Of 13 crystals of space group Pm, one is sought whose minimum direct gap comes to 0.873 eV, within 0.090 eV. Each candidate is calculated in turn with LDA in VASP.

The following table lists the mean nearest-neighbour distance for every candidate, taken from earlier calculations.

<table>
<tr><th>candidate</th><th>mean nearest-neighbour distance (Å)</th></tr>
<tr><td>Zr2SiN4</td><td>1.881</td></tr>
<tr><td>GaIn5P6</td><td>2.461</td></tr>
<tr><td>HfSi2N4</td><td>1.768</td></tr>
<tr><td>Zn5CdHg2Se8</td><td>2.452</td></tr>
<tr><td>Zn5Hg3S8</td><td>2.335</td></tr>
<tr><td>Zn5CdHg2Te8</td><td>2.634</td></tr>
<tr><td>Mg2Sc2AlGaO8</td><td>1.926</td></tr>
<tr><td>Hf3Ge3N8</td><td>1.892</td></tr>
<tr><td>SiGe</td><td>2.372</td></tr>
<tr><td>Cd8Se3S5</td><td>2.519</td></tr>
<tr><td>Zn5CdHg2S8</td><td>2.334</td></tr>
<tr><td>Ga4Se3S</td><td>2.389</td></tr>
<tr><td>BaCaTi2O6</td><td>2.016</td></tr>
</table>

For crystals of space group Pm, earlier results link a larger mean nearest-neighbour distance to a smaller minimum direct gap in most cases. The choice of the next candidate follows this trend.

1. For the first candidate, Mg2Sc2AlGaO8, the minimum direct gap comes out as 3.858 eV.
2. This is too high, so the next candidate has a larger mean nearest-neighbour distance: Zn5CdHg2Te8, at 2.634 Å. It gives 0.456 eV.
3. A linear estimate from the last two results points to a mean nearest-neighbour distance of about 2.547 Å. The closest remaining candidate is Cd8Se3S5, at 2.519 Å, which gives 0.686 eV.
4. Drawing a straight line through the last two results gives a mean nearest-neighbour distance of about 2.426 Å. Zn5CdHg2Se8, with 2.452 Å, lies nearest and yields 0.263 eV.
5. The result for Zn5CdHg2Se8 moved away from the target, against the rule of thumb, so the mean nearest-neighbour distance is not all that counts. To raise the result, a crystal with a smaller mean nearest-neighbour distance is taken: Zn5CdHg2S8 (2.334 Å). Its result is 0.894 eV.

This crystal meets the target of 0.873 eV within the tolerance and is the one that was looked for.